The question here is which of 10 crystals of 5 elements has a formation energy of -1.911 eV/atom, within 0.080 eV/atom. We calculate the formation energy one candidate at a time with r2SCAN in GPAW. We start from what earlier calculations tell us about the volume per atom of each candidate:

| candidate | structure | volume per atom (Å³) |
|---|---|---|
| Hf2TiSnPb4O12 | I4mm | 13.763 |
| Ti2Cr2CuAgS8 | Imm2 | 18.407 |
| NaLaZrHfO6 | I-4 | 13.419 |
| ZrGeSn2Se4S4 | C2 | 29.851 |
| CsCdCO3F | P-6m2 | 15.650 |
| Ta3Nb2VAs3P3 | C2 | 16.332 |
| RbCdCO3F | P-6m2 | 14.513 |
| ZnHg3TeSe2S | Amm2 | 28.362 |
| Zn2Cu4GeSnSe8 | C2 | 22.479 |
| KPTeH2O3 | Cm | 16.576 |

Earlier results give a useful rule for crystals of 5 elements: where the volume per atom is larger, the formation energy is mostly higher as well. We let this guide the choice. Our first choice is ZnHg3TeSe2S, and we get -0.337 eV/atom. The result exceeds the target, so a smaller volume per atom is needed. Ti2Cr2CuAgS8 has 18.407 Å³ and gives -1.126 eV/atom. Too high. Hf2TiSnPb4O12, whose volume per atom is 13.763 Å³, is smaller in volume per atom and gives -2.401 eV/atom. A straight line through the two latest results crosses the target at a volume per atom of about 15.548 Å³. So we pick CsCdCO3F, with 15.650 Å³, and get -1.836 eV/atom. That settles it: this is the crystal we were looking for, found after four runs.